What strain along [001] under uniaxial stress brings the band gap of GeS2 (I-42d) to a target value

At what strain along [001] under uniaxial stress does GeS2 (I-42d) get a band gap of 2.29 eV, within 0.01 eV? Calculations with PBEsol in ABINIT answer that. The available runs are at -3, -1.5, 0, +1.5 and +3 %, and computing at any other setting was not possible.

I began at +1.5 % and got 2.32 eV.

That is too high, and one run doesn't show which way to go, so the second run is at −1.5 %. It gives 2.37 eV.

The last two results, joined by a straight line, hit the target at roughly +3.3 %. So next is +3 %, giving 2.29 eV.

With that, the target is met within tolerance and no further runs are needed.